The question is at which biaxial strain in the (001) plane the mean nearest-neighbour distance of Ta3W2C5 (C2/m) comes to 2.159 Å, within 0.003 Å. It is settled by PET-OMat-S calculations run in UPET 0.3.1. Calculations are available at -4.5, -3, -1.5 and 0 % and at no other settings.

First run at 0 % gives 2.186 Å. Next run: -1.5 %, chosen because the value is too high and stretching a crystal usually moves its atoms apart. It gives 2.177 Å. A linear estimate from the last two runs points to about -4.5 %. The closest available setting, -4.5 %, gives 2.150 Å. Following a straight line through the last two runs, about -3.5 % should hit the target. At -3 %, the nearest setting available, the result is 2.166 Å. Search ends without a match. 2.159 Å lies between the results of the neighbours -4.5 % and -3 %, yet both miss the tolerance. -3 % comes closest at 2.166 Å, and linear interpolation puts the target near -3.7 %.